Which of the films that contain gallium has the wanted work function

The task: among 9 films that contain gallium, find one with a work function of 4.93 eV, within 0.03 eV. Each candidate is calculated in turn with PBEsol in VASP. The mean nearest-neighbour distance of every candidate is known from earlier calculations. Here they are.

<table>
<tr><th>candidate</th><th>crystal structure</th><th>film</th><th>mean nearest-neighbour distance (Å)</th></tr>
<tr><td>GaInPd(010)</td><td>–</td><td>7 Å, Ga at the surface</td><td>2.6685</td></tr>
<tr><td>GaSb(100)</td><td>–</td><td>14 Å, Sb at the surface</td><td>2.7949</td></tr>
<tr><td>GaBi(110)</td><td>zinc blende</td><td>11.2 Å</td><td>2.7294</td></tr>
<tr><td>GaNi3(111)</td><td>Cu3Au type</td><td>6.1 Å</td><td>2.4534</td></tr>
<tr><td>Ta3Ga2(100)</td><td>P4/mbm</td><td>10.2 Å</td><td>2.5835</td></tr>
<tr><td>GaRu2P(100)</td><td>P2_1</td><td>9.4 Å</td><td>2.3285</td></tr>
<tr><td>ScZrGa2(110)</td><td>Pmmm</td><td>9.6 Å</td><td>2.8414</td></tr>
<tr><td>Ti3AlGaGe(100)</td><td>–</td><td>8 Å, Ge at the surface</td><td>2.7505</td></tr>
<tr><td>Ti3Al2Ga(100)</td><td>C2/m</td><td>4.2 Å</td><td>2.6812</td></tr>
</table>

A rule from earlier results applies to films that contain gallium. Those with a larger mean nearest-neighbour distance mostly have a smaller work function. So the mean nearest-neighbour distance guides the choice.

We start with GaSb(100). The result is 4.34 eV.

Below target, so the search turns to a smaller mean nearest-neighbour distance. GaNi3(111) has 2.4534 Å and gives 4.94 eV.

Close enough. This is the crystal with a result near 4.93 eV, and no more candidates are needed.